Among 10 crystals that contain fluorine, one with a minimum direct gap of 6.556 eV, within 0.300 eV, is sought. Candidates are calculated one at a time with GLLB-SC in GPAW. The calculations start from structures already relaxed with PBE. Already available for each candidate is its mean atomic mass, as follows.

\begin{tabular}{lrr}
\hline
candidate & structure & mean atomic mass (u) \\
\hline
MgZnF4 & Cmmm & 28 \\
SrF2 & fluorite & 42 \\
CsNaF2 & R-3m & 48 \\
Ba2MgF6 & P-3m1 & 46 \\
Sr3CdF8 & Pm-3m & 44 \\
CsPbF3 & cubic perovskite & 79 \\
Na2BrF & Pmmn & 36 \\
AgAuF4 & I4/mcm & 63 \\
CsHgF3 & cubic perovskite & 78 \\
SbF3 & Fm-3m & 45 \\
\hline
\end{tabular}

Earlier results for crystals that contain fluorine show that those with a higher mean atomic mass mostly have a smaller minimum direct gap, and this guides the choice.

Calculated first, MgZnF4 gives a minimum direct gap of 8.775 eV. The result is too high. Next is SrF2, whose mean atomic mass is higher at 42 u, and it gives 12.702 eV. SrF2 goes the wrong way, which shows that mean atomic mass is not all that matters. The search continues from here. Since the value is too high, CsHgF3 follows, with its higher mean atomic mass of 78 u. The result is 4.277 eV. A linear estimate puts the target near a mean atomic mass of 68 u, so AgAuF4, the nearest remaining at 63 u, comes next. The result is 2.463 eV. The result for AgAuF4 moved away from the target, against the rule of thumb, so mean atomic mass is not all that counts. The search goes on. Since the value is too low, SbF3 follows, with its lower mean atomic mass of 45 u. The result is 6.535 eV. This crystal is the one that was looked for, so the search ends here.